For W3MoO12 (Cm), the strain along [100] under uniaxial stress giving a transverse strain of −0.39 % within 0.09 % is located by calculations with r2SCAN in VASP. Calculations are available only at the following settings: -2.4, -1.2, +1.2 and +2.4 %.

Run 1 is made at +2.4 % and gives −0.92 %. It is known that a crystal that is stretched in one direction usually shrinks across it. As the value was too low, the search moved to −1.2 %, and the result was 0.45 %.

From a straight line through the two latest runs, the target lies at about +1.0 %. The nearest setting available is +1.2 %. It gives −0.43 %. The result agrees with the target of −0.39 % within the tolerance, so no further runs were made.

The following table summarizes every run described in the text, in the sequence in which it was performed.

| strain (%) | transverse strain (%) |
|---|---|
| 2.4 | −0.92 |
| −1.2 | 0.45 |
| 1.2 | −0.43 |